For K5ICl4 (R-3m), the aim is a lattice parameter c of 53.9503 Å, within 0.2000 Å, by adjusting the pressure. Each run is calculated with vdW-DF-cx in SIESTA. No settings other than 0, 1, 2 and 4 GPa were accessible to the calculations.

A first calculation at 0 GPa gives 56.0472 Å. The result is too high, and because pressure usually shortens the lattice parameters, the search moves to 1 GPa, where the value is 54.9542 Å. A straight line through the last two runs reaches the target at about 1.9 GPa. The nearest available setting, 2 GPa, gives 54.0527 Å. The run at 2 GPa, with 54.0527 Å, meets the target of 53.9503 Å.